### Biaxial strain in the (111) plane as a means to set the strain normal to the plane of FeNi6Pt (Fm-3m)

This section finds the biaxial strain in the (111) plane at which FeNi6Pt (Fm-3m) has a strain normal to the plane of 1.3 %, within 0.1 %. The runs use PBE in VASP. Runs are available only at -2, -1, +1 and +2 %.

At -1 %, the first run gives 0.6 %. The result so far is too low. Since a crystal that is stretched in a plane usually gets thinner across it, the next setting is -2 %. It gives 1.3 %. This meets the target of 1.3 % within the tolerance. The search is complete.